Let's find a crystal among 10 crystals that contain indium whose Young's modulus is 49 GPa, within 5 GPa. We run MACE with MACE-MPA-0 on one candidate at a time.

We start from what earlier calculations tell us about the mean nearest-neighbour distance of each candidate:

```
candidate            mean nearest-neighbour distance (Å)
Mg2Al2GaInO8 (Pm)                                   1.94
AlIn4Sb2As3 (R3m)                                   2.69
In2CuSn3 (P6_3/mmc)                                 2.87
AlGa4InP6 (R3)                                      2.40
In6Sb5As (Cm)                                       2.80
YGaIn2N4 (Pm)                                       2.09
AlGaIn2O6 (Imm2)                                    1.88
LiMg2In2Ir3 (P-4m2)                                 2.76
InCuSn2 (P-6m2)                                     2.79
Nb6InSn (Pm-3)                                      2.75
```

Among crystals that contain indium, earlier results show that a larger mean nearest-neighbour distance mostly comes with a lower Young's modulus. This guides which candidate we try next.

1. The first candidate is Nb6InSn, which gives 159 GPa.
2. The result exceeds the target. The next choice, In2CuSn3, has a larger mean nearest-neighbour distance of 2.87 Å and gives 30 GPa.
3. Linearly, the last two results point to a mean nearest-neighbour distance near 2.85 Å. The closest candidate still open is In6Sb5As at 2.80 Å, which gives 46 GPa.

So this crystal is the one we wanted, and we are done.